Picking from films that contain platinum by net spin moment per atom

Target net spin moment per atom: 0.55 μB, within 0.05 μB. Candidates: 11 films that contain platinum. Calculated one by one, PBEsol, FLEUR. Below is the density of states near the Fermi level for every candidate, taken from earlier calculations.

```json
[
  {"candidate": "CoPd3Pt2(101)", "crystal structure": "–", "film": "14 Å, Co at the surface", "DOS within 0.2 eV of the Fermi level (states/eV per atom)": 1.5},
  {"candidate": "CoNiPt(0001)", "crystal structure": "–", "film": "12 Å, Pt at the surface", "DOS within 0.2 eV of the Fermi level (states/eV per atom)": 1.1},
  {"candidate": "Co2PdPt(001)", "crystal structure": "–", "film": "9 Å, Pd at the surface", "DOS within 0.2 eV of the Fermi level (states/eV per atom)": 1.3},
  {"candidate": "GdPt3(111)", "crystal structure": "–", "film": "9 Å, Gd at the surface", "DOS within 0.2 eV of the Fermi level (states/eV per atom)": 0.9},
  {"candidate": "LaGdPt6(111)", "crystal structure": "–", "film": "9 Å, La at the surface", "DOS within 0.2 eV of the Fermi level (states/eV per atom)": 0.9},
  {"candidate": "Fe2Co3Pt15(111)", "crystal structure": "–", "film": "11 Å, Fe at the surface", "DOS within 0.2 eV of the Fermi level (states/eV per atom)": 1.4},
  {"candidate": "Fe2PdPt(100)", "crystal structure": "I4/mmm", "film": "3.8 Å", "DOS within 0.2 eV of the Fermi level (states/eV per atom)": 0.9},
  {"candidate": "FeNi2Pt(110)", "crystal structure": "Pmmm", "film": "6.3 Å", "DOS within 0.2 eV of the Fermi level (states/eV per atom)": 1.0},
  {"candidate": "NiPt(110)", "crystal structure": "P4/mmm", "film": "13.3 Å", "DOS within 0.2 eV of the Fermi level (states/eV per atom)": 1.6},
  {"candidate": "CoPt3(111)", "crystal structure": "–", "film": "11 Å, Co at the surface", "DOS within 0.2 eV of the Fermi level (states/eV per atom)": 1.5},
  {"candidate": "Fe2NiPt(110)", "crystal structure": "Pmmm", "film": "4.2 Å", "DOS within 0.2 eV of the Fermi level (states/eV per atom)": 1.1}
]
```

We pick using a trend seen before in films that contain platinum. Those with a higher density of states near the Fermi level mostly have a smaller net spin moment per atom. The trend is not assumed beyond films that contain platinum.

First candidate: CoNiPt(0001). Net spin moment per atom: 0.88 μB. Over target, so higher density of states near the Fermi level next. Candidate Co2PdPt(001), density of states near the Fermi level 1.3 states/eV per atom. Result: 1.13 μB. Co2PdPt(001) moved away from the target, against the rule of thumb. So density of states near the Fermi level is not all that counts. Search continues. Over target, so higher density of states near the Fermi level next. Candidate NiPt(110), density of states near the Fermi level 1.6 states/eV per atom. Result: 0.52 μB. The crystal we looked for is found. The search ends.